To find the pressure at which ZrHfSi2O8 (I-4m2) has a mean nearest-neighbour distance of 1.6707 Å (within 0.0020 Å), I ran PBEsol calculations in ABINIT. The set of possible settings is fixed: 0, 5, 10, 15 and 20 GPa.

A first calculation at 0 GPa returns 1.7089 Å. So far the value is too high. The next setting follows from the fact that pressure usually brings the atoms closer together, which points to 5 GPa. Its result is 1.6984 Å. A linear estimate from the last two points puts the target near 18.2 GPa. The closest setting that can be run is 20 GPa, and it gives 1.6718 Å. That meets the target within the tolerance, and the search ends there.

All runs mentioned so far are collected below in the order they were run.

```
pressure (GPa)  mean nearest-neighbour distance (Å)
0                                            1.7089
5                                            1.6984
20                                           1.6718
```